Here we search 11 crystals that contain aluminium for an effective hole mass of 1.733 mₑ, allowing 0.060 mₑ either way. Every calculation is an r2SCAN run in the unnamed plane-wave code, made for one candidate before moving on. For each candidate the minimum direct gap has been calculated before, and the values are listed in the table.

```
candidate           minimum direct gap (eV)
AlGa2N3 (C2/m)                         1.51
NaZn2AlTe4 (I-42m)                     1.72
AlGaIn4N6 (Cm)                         0.80
YAlN2 (P4/mmm)                         0.93
Al3SbAs2 (Pm)                          1.26
Al7GaP8 (Pm)                           2.19
LaAl2BiO6 (P-3m1)                      3.00
Al2GaB3P6 (P3m1)                       1.06
YAl2InO6 (Cm)                          3.45
Al2SbAs (P-4m2)                        1.08
Al2Au2SeS3 (C2)                        2.64
```

For crystals that contain aluminium, earlier results indicate that the effective hole mass is mostly larger where the minimum direct gap is larger. We let this steer the search. Take Al3SbAs2 first. Its calculated effective hole mass is 0.262 mₑ. The target has not been reached, and so the next choice is YAl2InO6, with a larger minimum direct gap (3.45 eV). This gives 1.744 mₑ. This is the crystal we were looking for, so the search ends here.